Tuning the Fermi velocity of Sn (I4_1/amd) by biaxial strain in the (001) plane

The aim is to find the biaxial strain in the (001) plane at which the Fermi velocity of Sn (I4_1/amd) reaches 12.34 ×10⁵ m/s, within 0.02 ×10⁵ m/s. Calculations with PBE in SIESTA 5.4.2 answer this. Only the settings -1, 0, +1 and +2 % were available for the runs.

The starting point is 0 %. It gives 12.46 ×10⁵ m/s. The value exceeds the target. A second run at −1 % is needed to find the direction. It yields 12.53 ×10⁵ m/s. The last two runs suggest, on a straight line, a setting of about +1.7 %. The closest available choice is +2 %, which gives 12.14 ×10⁵ m/s. The runs at 0 % and +2 % lie on opposite sides of the target. The next setting, +1 %, lies between them. It yields 12.33 ×10⁵ m/s. This value meets the target of 12.34 ×10⁵ m/s within the tolerance. The search is complete.